Aim: find the pressure at which CoMo2 (fluorite) has a density of 9.13 g/cm³ (tolerance 0.01 g/cm³). Method: SevenNet-0, run in SevenNet. Only 0, 1.5, 3, 4.5 and 6 GPa can be run, and nothing else is available.

Began at 3 GPa and got 9.00 g/cm³. 6 GPa next, because the value is too low and pressure raises the density. Result: 9.13 g/cm³. Inside the tolerance, so search finished. Total: two runs.